**Locating a crystal with a given minimum direct gap among crystals that contain zirconium**

In this exercise, the minimum direct gap of 11 crystals that contain zirconium is calculated one candidate at a time, using PBEsol in VASP 6.6.1, until one comes within 0.1 eV of 3.3 eV. From previous calculations we already know the mean nearest-neighbour distance of each candidate. These values are collected in the following table.

```
candidate           mean nearest-neighbour distance (Å)
Sc2ZrPbO6 (P4/mmm)                                2.130
ZrHfTi2O8 (I-4m2)                                 1.848
YZrNO2 (Pmma)                                     2.090
ZrSnPb2O6 (I4mm)                                  2.140
Ba2ZrTiO6 (Pmm2)                                  2.139
ZrHf3S8 (I-42m)                                   2.490
Zr3TiO8 (C222)                                    2.008
Ca2ZrTiO6 (Pmm2)                                  2.000
Zr2CdPbS6 (Pmm2)                                  2.495
ZrHf2SiO8 (R3m)                                   2.042
Zr3Si2O10 (C2/m)                                  1.819
```

For crystals that contain zirconium, previous calculations suggest that as the mean nearest-neighbour distance rises, the minimum direct gap tends to fall. We choose the next candidate on that basis. First, ZrHf3S8 is calculated, giving a minimum direct gap of 1.1 eV. To bring the value up, we pick a crystal with a smaller mean nearest-neighbour distance: ZrHf2SiO8, at 2.042 Å. This gives 2.4 eV. This is too low, so the next candidate should have a smaller mean nearest-neighbour distance: ZrHfTi2O8, with 1.848 Å. It gives 3.5 eV. Too high. A larger mean nearest-neighbour distance should help, so Ca2ZrTiO6 is next, with a mean nearest-neighbour distance of 2.000 Å. It gives 3.0 eV. Over four runs, no crystal matched. Taking the results and the search rule together, the mean nearest-neighbour distance of the crystal sought ought to lie between 1.848 Å and 2.000 Å. No candidate left untried has a value in that range, so the search ends here. The best result was 3.5 eV, for ZrHfTi2O8.